**Selecting one of the crystals that contain magnesium by its band gap**

The band gap of 8 crystals that contain magnesium is not yet known. One with 3.6 eV, within 0.1 eV, is wanted. They are calculated one at a time with r2SCAN in VASP 6.6.1. The mean nearest-neighbour distance of each candidate is known from earlier calculations. The table lists it.

```
candidate          mean nearest-neighbour distance (Å)
MgAlIn3CdS8 (R3m)                                 2.50
BaMgC2O6 (R-3m)                                   1.53
MgAlInO4 (Imma)                                   1.97
Mg8Te7Se (Pmm2)                                   2.74
Ca2MgWO6 (P2_1/c)                                 2.02
Mg3Zn2CdTe6 (Cm)                                  2.72
Mg7SeS6 (Imm2)                                    2.46
MgS (P4_2/mnm)                                    2.43
```

The candidates are crystals that contain magnesium. In earlier results for such crystals, a larger mean nearest-neighbour distance mostly went with a smaller band gap. This rule guides the search.

1. The first candidate is Mg8Te7Se. Its band gap comes out at 2.8 eV.
2. The result is below the target, so a crystal with a smaller mean nearest-neighbour distance comes next. This is MgS, with 2.43 Å. Its result is 4.1 eV.
3. The linear estimate from the last two results is a mean nearest-neighbour distance of about 2.55 Å. Among the remaining candidates, MgAlIn3CdS8 is nearest, with 2.50 Å. The result is 2.2 eV.
4. This is below the target. A candidate with a smaller mean nearest-neighbour distance is needed, and Mg7SeS6 (2.46 Å) is chosen. It gives 3.6 eV.

This crystal meets the target of 3.6 eV. The search stops here.